The question is which of 11 crystals of four elements has a minimum direct gap of 2.30 eV, within 0.10 eV. The minimum direct gap is calculated with HSE06 in the unnamed code, for one candidate at a time. These calculations start from structures relaxed with PBE.

The mean atomic mass is already known for all candidates. It is given in the table below.

| candidate | structure | mean atomic mass (u) |
|---|---|---|
| YScSi2O7 | C2 | 27 |
| Al2Ga2As3P | R3m | 56 |
| Sr2ZrTiO6 | P4/mmm | 41 |
| Ba2ZrSnO6 | P4/mmm | 58 |
| Zn7HgSe2S6 | Cm | 63 |
| Lu4NbGaO10 | Cc | 64 |
| SiGe2Pb3C6 | P31m | 72 |
| Zn3Be2Te3Se2 | R3m | 75 |
| Cs2LiPb3I9 | P-3m1 | 136 |
| Mg2ZnCdO4 | Amm2 | 36 |
| ScAlIn2N4 | P2/m | 45 |

For crystals of four elements, a higher mean atomic mass mostly goes with a smaller minimum direct gap. The search uses this as a guide.

The first calculation is for SiGe2Pb3C6. Its minimum direct gap is 1.11 eV. This lies below the target. A crystal with a lower mean atomic mass is tried next: Al2Ga2As3P, at 56 u. The result is 1.80 eV. By a linear estimate, the target needs a mean atomic mass of about 44 u. Among the remaining crystals, ScAlIn2N4 is closest (45 u). It gives 2.31 eV. This is the crystal that was looked for. The search ends here.